This memo tracks a search over 13 crystals that contain aluminium. Target minimum direct gap: 4.97 eV, within 0.20 eV. Runs use PBE in VASP, one crystal at a time.

The candidates and their mean nearest-neighbour distance, as found in earlier calculations, are as follows.

| candidate | mean nearest-neighbour distance (Å) |
|---|---|
| Al4SbAs3 (Cm) | 2.5036 |
| Al4In4SbAs7 (Pm) | 2.5473 |
| Al2BN3 (Cmc2_1) | 1.7015 |
| Al6InAs6P (Imm2) | 2.4795 |
| AlF3 (Cmcm) | 1.8230 |
| AlAuO3 (C2/c) | 1.9448 |
| Y2AlN3 (P-3m1) | 2.3020 |
| Al3Ga4P7 (R3m) | 2.3822 |
| Al3GaIn4N8 (Cm) | 1.9856 |
| Al4InN5 (R3m) | 1.9171 |
| Sc2AlGaN4 (Cm) | 2.1225 |
| LiMg6AlO8 (P4/mmm) | 2.0236 |
| YAl2Ga2N5 (Cm) | 2.0365 |

For crystals that contain aluminium, earlier results show a trend: those with a larger mean nearest-neighbour distance mostly have a smaller minimum direct gap. The search uses this.

Run 1 is YAl2Ga2N5. The minimum direct gap comes out at 1.89 eV. The value falls short. A crystal with a smaller mean nearest-neighbour distance should help. Al2BN3, at 1.7015 Å, gives 4.88 eV. At 4.88 eV, Al2BN3 is close enough to 4.97 eV. The search ends after two runs.